## The biaxial strain in the (110) plane at which YGaN2 (P-4m2) reaches a target volume per atom

We look for the biaxial strain in the (110) plane at which the volume per atom of YGaN2 (P-4m2) reaches 14.44 Å³ within 0.01 Å³, and answer this with PBEsol calculations in VASP 6.6.1. The available settings are -0.75, 0, +0.75 and +1.5 %, and no others.

A first calculation at −0.75 % gives 14.37 Å³. The current result is too low. It is known that stretching a crystal usually gives it more volume. The search accordingly steps to 0 %, where the value becomes 14.44 Å³. This is close enough to the target of 14.44 Å³, which ends the search after two runs.